The aim is to find the strain along [0001] under uniaxial stress at which Ga2O3 (R-3c) has a volume per atom of 9.63 Å³ to within 0.01 Å³, using PBEsol in VASP. Calculations can only be run at the following settings: -2, -1, 0, +1 and +2 %.

Starting at -1 %, we obtain 9.68 Å³. Stretching a crystal usually gives it more volume, as is well established. With the value too high, the search moves to -2 % and obtains 9.63 Å³. That meets the tolerance, and the search finishes after two runs.